## The pressure at which Li2MgSb2O7 (I4/mmm) reaches the wanted minimum direct gap

You wanted to know what pressure brings the minimum direct gap of Li2MgSb2O7 (I4/mmm) to 2.11 eV, give or take 0.03 eV. I ran PBE calculations in VASP to find out. The set-up only allows runs at 0, 3, 6, 9 and 12 GPa, so I can't check any intermediate values.

Starting at 0 GPa, I obtained 1.76 eV. The first run used a setting at one end of the range, and its result was too low. That leaves only the settings on one side, so I tried 3 GPa next, which gave 1.96 eV.

Fitting a straight line to the last two runs points to about 5.2 GPa. The run at 6 GPa, as close to that as the settings allow, gave 2.12 eV. That falls within the tolerance, so no further runs were needed.

All the runs are set out below in chronological order.

| pressure (GPa) | minimum direct gap (eV) |
|---|---|
| 0 | 1.76 |
| 3 | 1.96 |
| 6 | 2.12 |